# Identifying a crystal with a given maximum zone-centre phonon frequency without LO shift among crystals of two elements

Using LDA+SOC in the unnamed plane-wave code, we calculate the maximum zone-centre phonon frequency without LO shift of 15 crystals of two elements one by one until a value of 555.02 cm⁻¹, within 20.00 cm⁻¹, is found.

For each candidate, the mean nearest-neighbour distance from earlier calculations is given in the table below.

<table>
<tr><th>candidate</th><th>structure</th><th>mean nearest-neighbour distance (Å)</th></tr>
<tr><td>ScTe</td><td>rock salt</td><td>2.87</td></tr>
<tr><td>NbC</td><td>zinc blende</td><td>2.07</td></tr>
<tr><td>InP</td><td>zinc blende</td><td>2.52</td></tr>
<tr><td>MoC</td><td>zinc blende</td><td>2.00</td></tr>
<tr><td>ThAl2</td><td>P6/mmm</td><td>2.76</td></tr>
<tr><td>PtPb2</td><td>fluorite</td><td>2.87</td></tr>
<tr><td>TiC</td><td>zinc blende</td><td>2.01</td></tr>
<tr><td>TaPd</td><td>CsCl type</td><td>2.74</td></tr>
<tr><td>ScN</td><td>rock salt</td><td>2.21</td></tr>
<tr><td>ScP</td><td>rock salt</td><td>2.60</td></tr>
<tr><td>WS2</td><td>P6_3/mmc</td><td>2.39</td></tr>
<tr><td>TaC</td><td>zinc blende</td><td>2.06</td></tr>
<tr><td>ScSe</td><td>rock salt</td><td>2.67</td></tr>
<tr><td>ScS</td><td>rock salt</td><td>2.55</td></tr>
<tr><td>SnC</td><td>zinc blende</td><td>2.16</td></tr>
</table>

In crystals of two elements, as earlier results show, those with a larger mean nearest-neighbour distance mostly have a lower maximum zone-centre phonon frequency without LO shift. The search is directed accordingly.

The search begins with ScTe. Its maximum zone-centre phonon frequency without LO shift is 219.70 cm⁻¹. This is too low, so a crystal with a smaller mean nearest-neighbour distance comes next: ScN, whose mean nearest-neighbour distance is 2.21 Å. It gives 315.94 cm⁻¹. Because this is too low, the search moves to TiC, a crystal with a smaller mean nearest-neighbour distance of 2.01 Å. Its result is 576.83 cm⁻¹. The result lies above the target. Moving to a larger mean nearest-neighbour distance, we calculate TaC (mean nearest-neighbour distance 2.06 Å) and find 657.88 cm⁻¹. Contrary to the rule of thumb, TaC takes the result further from the target. The mean nearest-neighbour distance evidently does not decide alone, and we continue. With the result above the target, we continue with SnC, whose mean nearest-neighbour distance is larger at 2.16 Å. It gives 565.56 cm⁻¹. With this result, the crystal sought has been found, after five runs in total.